The goal is a maximum atomic spin moment of 0.937 μB, within 0.008 μB, for Fe2SbPSe6 (single layer), and the setting we vary is the biaxial strain in its plane. All runs use revPBE in GPAW 26.7.0. Before these calculations, all structures were relaxed with PBEsol. Only the settings 0, +1.5, +3 and +6 % are available for runs, so the search is limited to these.

At 0 %, the first calculation yields 0.772 μB. The first run used the setting at the very end of the range, and its result came out too low. That leaves only the settings on one side of it, so the next run used +1.5 %, which gave 0.809 μB. The linear estimate from the last two runs is about +6.7 %. The closest setting we can use is +6 %, which yields 0.941 μB. With that, the result sits within the tolerance of the target, and the search closes after three runs.

The table below lists every run described above, in the order they were carried out.

\begin{tabular}{lr}
\hline
strain (\%) & max. spin moment of an atom (μB) \\
\hline
0 & 0.772 \\
1.5 & 0.809 \\
6 & 0.941 \\
\hline
\end{tabular}